## Exercise: finding a target density among crystals of three elements

Which of 10 crystals of three elements has a density of 3.04 g/cm³, to within 0.20 g/cm³? The density is calculated for one candidate at a time, with vdW-DF2 in SIESTA.

We already know the mean atomic mass of all the candidates. The values are listed below.

```
candidate          mean atomic mass (u)
ScGaO3 (P6_3/mmc)                 32.54
ScAlO3 (R3m)                      23.99
Mg2Zn3O5 (R3m)                    32.47
WSiO5 (I4mm)                      41.70
Li4PH (I4_1/a)                     9.96
ZrTaC2 (R-3m)                     74.05
ScAlN2 (P4/mmm)                   24.99
Hf2In2O7 (C2/m)                   63.51
VWO4 (Cmmm)                       49.80
LiScF4 (R-3m)                     21.31
```

For crystals of three elements, previous calculations suggest that the mean atomic mass and the density tend to rise together. We choose the next candidate on that basis.

First, VWO4 is calculated, giving a density of 7.23 g/cm³.

The value lies above the target, and the next choice is therefore Li4PH, with a lower mean atomic mass of 9.96 u. Its result is 1.13 g/cm³.

A linear estimate from the last two results suggests a mean atomic mass of about 22.43 u. Among those left, LiScF4 is nearest, with 21.31 u. Its result is 3.02 g/cm³.

The target of 3.04 g/cm³ is met within the tolerance, so this is the crystal we wanted.